I want to find, among 13 films that contain silicon, one with an ionisation energy of 9.05 eV, within 0.20 eV. I compute the candidates one after another with r2SCAN+rVV10 in VASP. For the structures, I used those obtained earlier by relaxation with PBEsol. Before starting, I collect the known band gap of each candidate from earlier calculations in a table.

```
candidate        crystal structure                     film  band gap (eV)
SiO2(100)                   rutile                   10.5 Å          5.462
SiGeO4(010)                   Cmmm                    6.1 Å          3.101
MoSi3C4(11-20)                P3m1                    6.2 Å          0.180
HfSiO4(110)               I4_1/amd                   11.6 Å          5.120
Sr2Ca2SiGe(100)             Pmn2_1                    9.8 Å          0.406
Si2GeSn(11-20)                 R3m          8.2 Å, H-capped          1.396
SnSiO4(100)                P-42_1m                    8.9 Å          2.519
SiC(10-10)               NiAs type                    5.0 Å          0.252
SiGe(110)              zinc blende          5.9 Å, H-capped          1.748
SiSn(100)                     Ama2          6.3 Å, H-capped          1.546
Si6SnC(11-20)                  R3m                    3.7 Å          0.213
CaMgSi(010)                      –   9 Å, Mg at the surface          0.457
Si7Se2O12(0001)                  –  13 Å, Se at the surface          2.896
```

Among films that contain silicon, a larger band gap has mostly gone with a higher ionisation energy in earlier results. I let this guide my choice.

The first candidate is SnSiO4(100), which gives 7.81 eV. Since the result falls short of the target, I choose SiGeO4(010), with a larger band gap of 3.101 eV. It yields 8.38 eV. The value is below the target. I move to HfSiO4(110), whose band gap is larger (5.120 eV), and obtain 8.29 eV. The result for HfSiO4(110) moved away from the target, against the rule of thumb. The band gap is clearly not all that counts. I continue the search. With the result below the target, I go to a larger band gap and calculate SiO2(100) (5.462 eV). It gives 9.10 eV. That matches the target of 9.05 eV within the tolerance, and I stop after four runs.